## Setting the lattice parameter a of TaPb2BiO6 (P4/mmm) by varying the pressure

The aim here is to find the pressure at which the lattice parameter a of TaPb2BiO6 (P4/mmm) comes to 4.23 Å, within 0.01 Å. Each step is a CHGNet 0.3.0 calculation run in the chgnet package. Calculations are available only at 0, 3, 6 and 12 GPa, so the answer has to be one of these settings.

The search opens with a run at 0 GPa, which gives 4.26 Å. With the value too high, the relevant fact is that pressure usually shortens the lattice parameters. Accordingly the next run uses 6 GPa, giving 4.21 Å. A linear estimate based on the last two results gives about 3.6 GPa. The closest setting available is 3 GPa, and there the result is 4.23 Å. The result is therefore acceptable and no further runs are needed.